Using FLEUR with LDA, I determine which of 10 crystals that contain cadmium has a minimum direct gap of 2.785 eV, to within 0.100 eV, by calculating one candidate after another. The crystal structures were relaxed beforehand with PBEsol. For every candidate I already have the mean atomic mass:

```
candidate,mean atomic mass (u)
Zn3CdSeS3 (R3m),60.46
ZnCd2SeS2 (I-4m2),72.22
Al2CdS4 (I-4),42.09
Cd2TeS (P-4m2),96.12
CdTe2 (Pa-3),122.54
AlCdSbSe (R3m),85.03
BaCdF4 (R-3m),54.29
Na2Cd3Te4 (P-43m),99.29
CdTiO3 (R-3),41.65
CaCd2P2 (P-3m1),65.37
```

I guide the choice by a trend seen in earlier results for crystals that contain cadmium: those with a higher mean atomic mass mostly have a smaller minimum direct gap.

I begin with Na2Cd3Te4 and obtain a minimum direct gap of 0.775 eV. Since the result falls short of the target, I choose Zn3CdSeS3, with a lower mean atomic mass of 60.46 u. It yields 1.304 eV. With the result below the target, I go to a lower mean atomic mass and calculate CdTiO3 (41.65 u). It gives 3.061 eV. I estimate with a straight line through the last two results that the target lies at a mean atomic mass of about 44.60 u. The nearest remaining candidate, Al2CdS4 (42.09 u), gives 2.742 eV. The result is close enough to 2.785 eV, so this crystal is my answer.